Which of 13 crystals that contain barium has a minimum direct gap of 1.20 eV, within 0.10 eV? To find out, I calculated the minimum direct gap of the candidates one at a time with r2SCAN in GPAW.

The table below lists the formation energy of each candidate, as known from earlier calculations.

```
candidate            formation energy (eV/atom)
Ba2In2O5 (Ima2)                          -2.293
BaLiBi (P-6m2)                           -0.972
BaMgAsF (P4/nmm)                         -2.306
Ba2NCl (R-3m)                            -1.558
BaNaZrBiO6 (P4/nmm)                      -2.413
BaAs (P-6m2)                             -1.236
BaBe2As2 (I4/mmm)                        -0.770
BaTiAl2O6 (P4/mmm)                       -2.761
BaSrMgTeO6 (F-43m)                       -2.553
BaSrZr2O6 (Cmcm)                         -3.586
Ba2TaBiO6 (Amm2)                         -2.626
Ba3ZrTi2O9 (P4/mmm)                      -3.430
BaSr2Ti3O9 (Cmmm)                        -3.409
```

Among crystals that contain barium, a higher formation energy has mostly gone together with a smaller minimum direct gap in earlier results, and this guided the search.

1. I began with Ba3ZrTi2O9, whose minimum direct gap came out as 2.35 eV.
2. The result being too high, the next candidate was BaNaZrBiO6, which has a higher formation energy (-2.413 eV/atom). It gave 2.12 eV.
3. This value is too high. A higher formation energy was called for, so I chose Ba2NCl, at -1.558 eV/atom, which gave 1.28 eV.

That result identifies the crystal I was looking for, and no further candidates were examined.